The task is to find, among 12 crystals of space group Amm2, a crystal with a minimum direct gap of 1.424 eV, give or take 0.090 eV. We compute the candidates one by one with PBEsol in VASP.

Earlier calculations provide the following values of volume per atom for the candidates.

| candidate | volume per atom (Å³) |
|---|---|
| PbTiO3 | 12.35 |
| Zr2HfTiSe8 | 25.65 |
| Li4CrMoO8 | 11.16 |
| RbNbO3 | 13.44 |
| SnH5CN2Cl3 | 15.74 |
| Ca8Bi3AsO2 | 25.07 |
| NbAlF8 | 14.22 |
| Mg2ZnCdO4 | 13.48 |
| Mg2CrSeO8 | 12.14 |
| Li8TiSnO8 | 10.20 |
| ZrHfTi2O8 | 10.32 |
| Zr2HfTiO8 | 10.70 |

Among crystals of space group Amm2, volume per atom and minimum direct gap mostly move in opposite directions: a larger volume per atom tends to mean a smaller minimum direct gap. This guides our choice. We start with Ca8Bi3AsO2, which gives 1.144 eV. Since the result is too low, the next candidate has a smaller volume per atom: NbAlF8, at 14.22 Å³, giving 4.310 eV. This is too high, so we pick a crystal with a larger volume per atom: SnH5CN2Cl3, at 15.74 Å³. It gives 1.470 eV. SnH5CN2Cl3 reaches 1.470 eV and meets the target. In all, three runs were needed.